The question here is which of the 10 crystals of space group R3m that contain oxygen comes to a transverse speed of sound of 1.2 km/s, to within 0.1 km/s. Calculations are done one candidate at a time, with r2SCAN in the unnamed plane-wave code.

The candidates and their previously known mean atomic mass are listed here.

```
candidate  mean atomic mass (u)
MgGaInO4                   39.0
MgGa2O4                    32.5
ZrTiPb2O6                  64.9
Cu3AgSO                    57.8
MgAlInO4                   32.9
ScZnAlO4                   28.8
KClO3                      24.5
ZnCdO2                     52.4
CsClO3                     43.3
RbClO3                     33.8
```

Earlier work on crystals of space group R3m that contain oxygen suggests that their mean atomic masses and transverse speeds of sound mostly move in opposite directions, a higher mean atomic mass going with a lower transverse speed of sound. That guided the selection here.

A first calculation for RbClO3 returns 1.9 km/s. To bring the value down, a candidate with a higher mean atomic mass is needed. CsClO3, whose mean atomic mass is 43.3 u, gives 1.6 km/s. On a linear estimate the target corresponds to a mean atomic mass of about 56.0 u. Among those left, Cu3AgSO lies closest with 57.8 u. Its result is 1.3 km/s. The search ends with this crystal, whose result is within the tolerance.